We seek the pressure at which CoNi (P4/mmm) has a mean nearest-neighbour distance of 2.463 Å, to within 0.003 Å. The answer comes from MEAM calculations run in LAMMPS 22 Jul 2025. No settings other than 0, 5, 10 and 15 GPa can be run.

The search begins at 0 GPa, which yields 2.497 Å. Because pressure usually brings the atoms closer together, the search can respond to a value that is too high in a definite way. It continues with 5 GPa. That run gives 2.478 Å.

Fitting a straight line through the last two runs suggests about 8.9 GPa. At 10 GPa, the nearest available setting, the value is 2.461 Å. This result is within the tolerance. No further run is needed.

The following table summarizes every run in chronological order.

| pressure (GPa) | mean nearest-neighbour distance (Å) |
|---|---|
| 0 | 2.497 |
| 5 | 2.478 |
| 10 | 2.461 |